Goal: find the share of Se replaced by S at which the lattice parameter c of La2Se2O (P2_1/c) reaches 7.2041 Å, within 0.0050 Å. Calculations with MACE-MPA-0 in MACE. We can compute at 0, 12.5, 62.5, 87.5 and 100 %, and at no setting in between.

Starting at 87.5 %: 7.2155 Å. The value is above target. To find the direction, a second run at 100 % gives 7.2035 Å.

That meets the target of 7.2041 Å within tolerance. Search closed after two runs. Interpolated setting for exactly 7.2041 Å: about 99.4 %.